Here the task is to find, among 10 crystals of space group P6_3/mmc, a crystal with a density of 7.197 g/cm³, within 0.300 g/cm³. The density is calculated in MACE with MACE-MPA-0, candidate by candidate. The candidates and their known mean atomic masses are as follows.

| candidate | mean atomic mass (u) |
|---|---|
| InAg2 | 110.2 |
| LaNiSnH2 | 63.7 |
| NaYO2 | 36.0 |
| Ba3NaRu2O9 | 52.1 |
| Ta2Sb | 161.2 |
| Na3P | 25.0 |
| Na2S | 26.0 |
| LiMgSn | 50.0 |
| CdAuSn | 142.7 |
| ScTaN2 | 63.5 |

Previous results for crystals of space group P6_3/mmc show mean atomic mass and density rising mostly together, those with a higher mean atomic mass having a higher density. This guides the selection.

1. Ta2Sb is taken first, with a result of 14.103 g/cm³.
2. This is too high, so a crystal with a lower mean atomic mass comes next: LaNiSnH2, with a mean atomic mass of 63.7 u. It gives 7.090 g/cm³.

With 7.090 g/cm³, LaNiSnH2 meets the target of 7.197 g/cm³. The search took two runs.